Among 10 crystals that contain aluminium, one with a band gap of 4.697 eV, within 0.050 eV, is sought. Candidates are calculated one at a time with HSE06@PBE in GPAW. The structures were relaxed beforehand with PBEsol.

The candidates and their known mean atomic mass are as follows:

```
candidate,structure,mean atomic mass (u)
Al2GaP3,I-4m2,36.1
Al2Ga5InP8,I-4,47.8
AlGa2In2As4P,Cm,72.7
AlGaIn2AsP3,Cm,61.8
Al5GaSb4P2,Cm,62.8
Al2Ga2InP5,Pm,46.3
LiAlS2,Pmmm,24.5
Al2GaAsN4,Pm,31.8
AlN,P6_3/mmc,20.5
Al2GaInSb4,Pm,90.7
```

For crystals that contain aluminium, earlier results link a higher mean atomic mass to lower values of band gap in most cases, which guides the choice of candidate. The first result, for Al2GaInSb4, is 0.828 eV. That is too low, so a crystal with a lower mean atomic mass comes next: AlN, with 20.5 u. It gives 4.698 eV. That meets the target of 4.697 eV, and the search stops after two runs.